Among 15 sulfur-doped crystals that contain phosphorus, one with a maximum gap near the Fermi level of 0.777 eV, within 0.050 eV, is to be found. Candidates are calculated one at a time with PBE in VASP.

Earlier calculations give the following values of change in volume per atom for the candidates.

\begin{tabular}{lrrr}
\hline
candidate & crystal structure & defect & change in volume (\%) \\
\hline
Al3GaSb2P2 & P-4m2 & S-doped, cell of 32 atoms & 0.006 \\
GaB2P3 & I-4m2 & S-doped, cell of 30 atoms & -0.038 \\
GaAlP2 & P-4m2 & S-doped, cell of 32 atoms & -0.152 \\
B6P & R-3m & S-doped, cell of 28 atoms & 0.803 \\
Al4GaAsP4 & Cm & S-doped, cell of 30 atoms & -0.522 \\
Al2Ga3As2P3 & Cm & S-doped, cell of 30 atoms & -0.581 \\
Ga2AsP & P3m1 & S-doped, cell of 36 atoms & 1.302 \\
AlP & zinc blende & S-doped, cell of 54 atoms & -0.369 \\
Al3InSb2AsP & Pmm2 & S-doped, cell of 32 atoms & -0.172 \\
Ga4As3P & P-43m & S-doped, cell of 32 atoms & 1.444 \\
Ga3InP4 & R3m & S-doped, cell of 32 atoms & 1.123 \\
CaCd2P2 & P-3m1 & S-doped, cell of 30 atoms & 0.956 \\
Al2GaAs2P & P3m1 & S-doped, cell of 24 atoms & -0.439 \\
AlInAsP & P3m1 & S-doped, cell of 36 atoms & -0.346 \\
InP & zinc blende & S-doped, cell of 32 atoms & 1.244 \\
\hline
\end{tabular}

Previous results for sulfur-doped crystals that contain phosphorus indicate that a larger change in volume per atom mostly comes with a smaller maximum gap near the Fermi level. Candidates were chosen with this in mind. The search starts with S-doped AlP, for which a maximum gap near the Fermi level of 1.623 eV is obtained. Above target, so the next candidate has a larger change in volume per atom: S-doped Ga4As3P at 1.444 %, giving 0.303 eV. A straight line through the last two results puts the target at a change in volume per atom of about 0.793 %. Of those left, S-doped B6P comes nearest (0.803 %) and gives 1.176 eV. A straight line through the last two points meets the target at a change in volume per atom of about 1.096 %. S-doped Ga3InP4 is taken as nearest, at 1.123 %, and gives 0.537 eV. Since the last value falls short of the target, a candidate with a smaller change in volume per atom is chosen. S-doped CaCd2P2 (0.956 %) gives 0.679 eV. No crystal was found after five runs. A change in volume per atom between 0.803 % and 0.956 % is indicated by the results and by the rule that guided the search. No untried candidate lies in this interval. The nearest value obtained was 0.679 eV, for S-doped CaCd2P2.